Among 11 crystals that contain silicon, we look for one with a density of 12.5 g/cm³, within 0.2 g/cm³. The density is calculated with HISS using the unnamed plane-wave code, for one candidate after another.

For each candidate we already know the mean atomic mass, as the following table shows.

```
candidate        structure  mean atomic mass (u)
SiPbP2               I-42d                 74.31
HfTaSi                Fmmm                129.17
TiTaSi               P-62m                 85.63
Cd2Si         antifluorite                 84.30
Cd2SiO4             I4/mmm                 45.27
HfMoSi               P-62m                100.84
TiNbSi               P-62m                 56.29
Nb2PtSi2              Immm                 87.41
TaNbSi                Fmmm                100.65
Cu2HgSiSe4           I-42m                 83.96
Cu2HgSiSe2S2          Fmm2                 72.23
```

For crystals that contain silicon, a higher mean atomic mass has mostly gone together with a higher density in earlier results. We use this to decide which candidate to try. The search starts with Nb2PtSi2, which gives 9.7 g/cm³. That is too low, so the next candidate should have a higher mean atomic mass: HfMoSi, at 100.84 u. It gives 10.3 g/cm³. As the value falls short of the target, a crystal with a higher mean atomic mass is chosen next. This is HfTaSi, at 129.17 u, and the result is 12.6 g/cm³. Since the result lies within the tolerance of the target, this is the crystal we were searching for.